Selecting from crystals that contain carbon by longitudinal speed of sound

The question here is which of 12 crystals that contain carbon has a longitudinal speed of sound of 14.69 km/s, within 0.30 km/s. The longitudinal speed of sound was calculated with PET-OMAD-S in UPET, for one candidate at a time. For each candidate, the mean nearest-neighbour distance is already known from earlier calculations, as listed below.

```
candidate  structure  mean nearest-neighbour distance (Å)
Ta5NbC6        P-3m1                                 2.22
Si7GeC2           Cm                                 2.01
Si2CN4        P2_1/m                                 1.58
Ti3VWC5          R3m                                 2.12
Ta2NbC3         C2/m                                 2.21
SiC7            P3m1                                 1.57
Lu3TlC         Pm-3m                                 2.56
HfNbCN        P4/mmm                                 2.23
ZrHf2CN2        P3m1                                 2.24
TaSi2C3        I-4m2                                 1.94
Ta6AlGeC4      P-6m2                                 2.28
GePb4C3         Amm2                                 2.35
```

The choice is guided by earlier results for crystals that contain carbon: those with a larger mean nearest-neighbour distance mostly have a lower longitudinal speed of sound.

We started with Si2CN4, which gives 11.44 km/s. Since the result is too low, we moved to a smaller mean nearest-neighbour distance and calculated SiC7 (1.57 Å), obtaining 14.89 km/s. That matches the target of 14.69 km/s, so this is the crystal sought, found after two runs.